**Search among crystals that contain selenium for a target volume per atom**

Among 11 crystals that contain selenium, the one with a volume per atom of 29.9 Å³, within 0.3 Å³, is sought. The volume per atom is calculated with r2SCAN+rVV10 in the unnamed code for one candidate at a time.

For all candidates, the mean atomic mass is available in advance, as listed below.

<table>
<tr><th>candidate</th><th>mean atomic mass (u)</th></tr>
<tr><td>Bi4SeS (P-3m1)</td><td>157.8</td></tr>
<tr><td>Sb4SeS (P-3m1)</td><td>99.7</td></tr>
<tr><td>Se2C (R-3c)</td><td>56.7</td></tr>
<tr><td>Hg6Te3SeS2 (Pmmm)</td><td>144.1</td></tr>
<tr><td>SnSe2 (I4/mcm)</td><td>92.2</td></tr>
<tr><td>SnSe2 (Pa-3)</td><td>92.2</td></tr>
<tr><td>As4SeS (P-3m1)</td><td>68.5</td></tr>
<tr><td>Pb6Te3SeS2 (Pmmm)</td><td>147.4</td></tr>
<tr><td>InCuSe2 (I-42d)</td><td>84.1</td></tr>
<tr><td>SnSe2 (CdI2 type)</td><td>92.2</td></tr>
<tr><td>TiMoTeSeS2 (P3m1)</td><td>69.1</td></tr>
</table>

The choice of candidates is guided by earlier results for crystals that contain selenium, in which a higher mean atomic mass mostly goes with a larger volume per atom. The search starts with SnSe2 (CdI2 type), which gives 26.3 Å³. A higher mean atomic mass is sought in the next candidate because the last result lies below the target. This leads to Hg6Te3SeS2, with 144.1 u, which gives 24.7 Å³. The calculation of Hg6Te3SeS2 does not follow the rule of thumb, as the result moved away from the target. Other factors besides the mean atomic mass are thus involved, and the search continues. A higher mean atomic mass is sought in the next candidate because the last result lies below the target. This leads to Bi4SeS, with 157.8 u, which gives 30.0 Å³. The target is thereby met within the tolerance, and this crystal is taken as the one looked for.